Among 12 crystals of three elements, one with a transverse speed of sound of 1.6 km/s, within 0.1 km/s, is sought. Calculations with PET-OMAD-S in UPET 0.3.1 are run one candidate at a time. For each candidate, earlier calculations provide the volume per atom. These values are given in the table.

| candidate | structure | volume per atom (Å³) |
|---|---|---|
| Zn5Hg3S8 | Pm | 21.3 |
| AlIn3P4 | P-4m2 | 24.0 |
| TiMoN | I-4m2 | 11.7 |
| LaNi2Si2 | I4/mmm | 15.8 |
| HfTiC2 | P4/nmm | 11.2 |
| Sc3Rh2Ru | P-3m1 | 16.0 |
| TiNb7N8 | Cmmm | 10.4 |
| ScAl2N3 | I-4m2 | 11.6 |
| SnPb3Se4 | Pm-3m | 27.9 |
| HfNbC2 | P4/mmm | 11.6 |
| In4PN3 | P-43m | 17.7 |
| CrW3O12 | R-3 | 12.6 |

Earlier results for crystals of three elements show a trend. Those with a larger volume per atom mostly have a lower transverse speed of sound. We use this to guide the choice. TiMoN is the first candidate. It gives 3.7 km/s. Since the value is too high, we move to a larger volume per atom. The candidate is AlIn3P4 (24.0 Å³), which gives 2.8 km/s. This is too high, so the next candidate has a larger volume per atom: SnPb3Se4, with 27.9 Å³. It gives 1.7 km/s. This is the crystal we were looking for. No more candidates are needed.